Finding the strain along [100] under uniaxial stress that gives TaNO (P2_1/c) a set minimum direct gap

Question: at which strain along [100] under uniaxial stress does the minimum direct gap of TaNO (P2_1/c) reach 3.59 eV, within 0.01 eV? Answered with HSE06@PBE calculations in GPAW 26.7.0. Before the calculations, each structure was relaxed using LDA. Calculations can be done at -0.75, 0, +0.75 and +1.5 % only.

Run 1 at -0.75 % yields 3.47 eV.

The first run used a setting at one end of the available range, and its value came out too low. Only settings on one side remain, so the next run uses 0 %. It gives 3.53 eV.

A straight line through the last two runs reaches the target at about +0.75 %. Nearest available setting: +0.75 %, giving 3.56 eV.

From a linear estimate, the target lies at about +1.50 %. Running the nearest setting, +1.5 %: 3.59 eV.

This meets the target within the tolerance, and no further runs are needed.